## A search among crystals of space group C2/m for a given transverse speed of sound

This search covers 10 crystals of space group C2/m. We seek a transverse speed of sound of 2.00 km/s within 0.08 km/s. Each candidate is calculated in turn with PET-MAD-S 1.6 in UPET.

Known values of mean nearest-neighbour distance from earlier calculations:

\begin{tabular}{lr}
\hline
candidate & mean nearest-neighbour distance (Å) \\
\hline
Sr3PbF8 & 2.512 \\
Cd2As2O7 & 1.782 \\
Zn2Pb3Te4Se & 2.741 \\
Cd2P2O7 & 1.658 \\
MgPtSe2 & 2.551 \\
Y6AlInN8 & 2.330 \\
AlWS4 & 2.312 \\
Cd2Sb2O7 & 1.954 \\
Cd6Te3Se2S & 2.873 \\
Sc3In2N5 & 2.245 \\
\hline
\end{tabular}

For crystals of space group C2/m, mean nearest-neighbour distance and transverse speed of sound mostly move in opposite directions in earlier results. A larger mean nearest-neighbour distance therefore suggests a lower transverse speed of sound. For Sr3PbF8, the first candidate, the transverse speed of sound is 2.52 km/s. Since the value is too high, we try Cd6Te3Se2S. Its mean nearest-neighbour distance of 2.873 Å is larger. The result is 1.98 km/s. This crystal matches the target of 2.00 km/s. No further candidates are needed.